Calculations with PBEsol in CP2K 2026.2, done one candidate at a time, were used to find which of 11 crystals of space group R3m has a density of 3.1 g/cm³, within 0.2 g/cm³. Candidates with their known mean atomic mass:

```
candidate  mean atomic mass (u)
CdPbP2                    95.39
Si3Pb7                   153.47
WSiC2                     58.99
CdSiP2                    50.61
CsIO3                     61.56
SnPbO3                    74.78
CdHg3Te4                 153.07
CdGeP2                    61.75
CdSnP2                    73.27
RbClO3                    33.78
GaAlSb2                   85.06
```

In crystals of space group R3m, the mean atomic mass and density have mostly moved together in earlier results: a higher mean atomic mass, a higher density. That is used to pick the next candidate.

GaAlSb2 first: 4.7 g/cm³.

The result is too high. CdSiP2, whose mean atomic mass is 50.61 u and so lower, gives 3.8 g/cm³.

Too high, so next a crystal with a lower mean atomic mass: RbClO3 (33.78 u), which gives 3.1 g/cm³.

This crystal meets the target within the tolerance. Total: three runs.